## Looking for a crystal with a chosen density among crystals that contain copper

I tried to identify which of 12 crystals that contain copper has a density matching 5.6 g/cm³ within 0.1 g/cm³. For this I ran optB88-vdW calculations in VASP 6.6.1, one candidate at a time. For every candidate the mean atomic mass was known beforehand, as shown in the table.

| candidate | mean atomic mass (u) |
|---|---|
| SrCuO2 (P4/mmm) | 46 |
| Cu2O (Pn-3m) | 48 |
| ScCuSeO (Pmm2) | 51 |
| SrCuAgGe2 (I-4m2) | 81 |
| MgCu2SiSe2S2 (Fmm2) | 50 |
| Cu3GeTe (Pmmm) | 78 |
| ScCuTeO (Pmm2) | 63 |
| ScCuSO (Pmm2) | 39 |
| InCuBrCl (Amm2) | 73 |
| AlCuSeS (I2_12_12_1) | 50 |
| AlCuAg (P3m1) | 66 |
| Cu2Pd (I4/mmm) | 78 |

My choice was guided by a trend in earlier results for crystals that contain copper: those with a higher mean atomic mass mostly also have a higher density. For MgCu2SiSe2S2, the first candidate, I got a density of 4.0 g/cm³. To bring the result up, I went to ScCuTeO, which has a higher mean atomic mass (63 u). Its result was 5.7 g/cm³. So this is the crystal I was searching for, and I stopped at this point.